Among 11 crystals that contain tantalum, a crystal with a density of states near the Fermi level of 0.306 states/eV per atom, within 0.030 states/eV per atom, is sought. Calculations with r2SCAN in the unnamed plane-wave code are carried out for one candidate after another. Below, the mean atomic mass, already known for every candidate, is listed.

| candidate | structure | mean atomic mass (u) |
|---|---|---|
| Ta2Si3Ge3C2 | R3m | 69 |
| Ta2AlW | P4_2/mmc | 143 |
| TaNbV2C4 | P4/mmm | 53 |
| TaWMo2 | P2/m | 139 |
| SrTaZnO4 | I4mm | 57 |
| TaW | P2/m | 182 |
| TiTaNb2 | P4mm | 104 |
| Zr2Ta2ReW | C2/m | 152 |
| Ta2Co | I4/mcm | 140 |
| Zr2Ta2CN | P3m1 | 95 |
| HfTaN2 | P-3m1 | 97 |

Earlier results for crystals that contain tantalum show that those with a higher mean atomic mass mostly have a higher density of states near the Fermi level. This was used to guide the choice of candidates.

For the first candidate, Zr2Ta2CN, a value of 0.552 states/eV per atom is found. The last value lies above the target. Moving to a lower mean atomic mass, SrTaZnO4 (57 u) is calculated, and 0.319 states/eV per atom is obtained. The target 0.306 states/eV per atom is thereby met, so this crystal was taken as the one looked for.